Tuning the density of states near the Fermi level of Ir (hcp) by adjusting the pressure

Our target is a density of states near the Fermi level of 1.145 states/eV per atom for Ir (hcp), within 0.006 states/eV per atom, and the setting to vary is the pressure. Each run is an r2SCAN calculation in VASP. The calculations can only be run at a fixed set of settings, however: 0, 5, 10, 15 and 20 GPa.

Starting at 0 GPa, we obtain 1.156 states/eV per atom.

The search began at an extreme setting, and the result came out too high. That leaves settings on one side only. Trying 5 GPa next gives 1.128 states/eV per atom.

No available setting hits the target. The neighbouring settings 0 GPa and 5 GPa bracket 1.145 states/eV per atom, yet both miss it by more than the tolerance allows. The nearest result comes from 0 GPa, with 1.156 states/eV per atom. Interpolating linearly between them puts the target at roughly 2.0 GPa.